**Finding the strain along [001] under uniaxial stress that gives ScAuSn (half-Heusler) a chosen volume per atom**

We want to find the strain along [001] under uniaxial stress at which ScAuSn (half-Heusler) has a volume per atom of 22.400 Å³, give or take 0.020 Å³. To do so, we run calculations with r2SCAN in the unnamed plane-wave code. Only the following settings can be computed: -1.5, 0, +1.5 and +3 %.

The search opens at 0 %, with a result of 22.508 Å³. It is known that stretching a crystal usually gives it more volume. Because the result obtained so far is too high, the next run uses -1.5 %, and it yields 22.396 Å³. With this, the target of 22.400 Å³ is met within the tolerance, and no further runs are needed. The runs also allow an interpolated estimate: exactly 22.400 Å³ at about -1.45 %.